Target surface energy in films that contain gold

Target: a surface energy of 0.887 J/m², within 0.030 J/m². Candidates: 16 films that contain gold. Method: EAM in LAMMPS, one candidate at a time. Below is the mean nearest-neighbour distance for each candidate. These values come from earlier calculations.

```
candidate,crystal structure,film,mean nearest-neighbour distance (Å)
Cu3Au(111),Cu3Au type,6.4 Å,2.574
AuPt3(111),Cu3Au type,4.6 Å,2.648
Au3Pd2(100),C2/m,4.0 Å,2.696
Ag6Au7(10-11),R-3m,13.9 Å,2.732
Au3Pd(100),C2/m,4.7 Å,2.721
AgAu3(010),C2/m,4.3 Å,2.672
AgAu(10-10),R-3m,5.9 Å,2.754
Ag2Au3(001),Immm,14.3 Å,2.807
Ag5Au4(100),I4/mmm,8.6 Å,2.779
Au2Pd(001),Cmcm,8.2 Å,2.758
Ag3Au(111),Cu3Au type,4.8 Å,2.759
AgAu3Pd2(010),C2/m,12.8 Å,2.746
Au4Pd(001),C2/m,18.0 Å,2.788
CuAu3(311),Cu3Au type,7.2 Å,2.598
NiAu2Pd(110),P4/mmm,4.1 Å,2.599
AuPt(11-20),WC type,7.0 Å,2.662
```

The search relies on a rule for films that contain gold. From earlier results, those with a larger mean nearest-neighbour distance mostly show a lower surface energy. First we calculate AuPt(11-20). The surface energy is 1.593 J/m². The result is above the target. Next is Ag2Au3(001), whose mean nearest-neighbour distance is larger, at 2.807 Å. It gives 0.904 J/m². This is the one that was looked for. The search stops after two runs.